## Worked example: searching crystals of space group I-42m for a given maximum zone-centre phonon frequency without LO shift

Among 8 crystals of space group I-42m, we search for one with a maximum zone-centre phonon frequency without LO shift of 696.5 cm⁻¹ within 7.0 cm⁻¹, calculating each candidate separately with r2SCAN in VASP. Before starting, we collect the bulk modulus of each candidate from earlier calculations in a table.

| candidate | bulk modulus (GPa) |
|---|---|
| Si7C | 117.2 |
| TiCdCu2Se4 | 65.5 |
| Si7Sn | 87.8 |
| Cu2HgSiTe4 | 53.2 |
| Cu2HgSiSe4 | 67.1 |
| ZrCdCu2Se4 | 62.3 |
| Cu2HgSiS4 | 81.0 |
| Si7Ge | 94.8 |

Earlier results for crystals of space group I-42m show that those with a higher bulk modulus mostly have a higher maximum zone-centre phonon frequency without LO shift. This guides the choice of the next candidate.

A first calculation on Si7Ge returns 509.9 cm⁻¹. To bring the value up, the next candidate has a higher bulk modulus: Si7C (117.2 GPa). It returns 691.8 cm⁻¹. Since this crystal meets the target, the search is complete after two runs.